The goal is the thickness of a film with (11-20) faces at which MgO (P6_3/mmc) has an electron affinity of 2.31 eV, to within 0.01 eV. Each run uses PBE in Quantum ESPRESSO. Before these calculations, each structure was relaxed with PBEsol. Runs are possible only at 5.2, 7, 8.7 and 10.5 Å.

A first calculation at 8.7 Å gives 2.19 eV. This is too low. With a single run the direction is unknown, so we test 5.2 Å and get 2.31 eV. Close enough to the target of 2.31 eV. The search ends after two runs.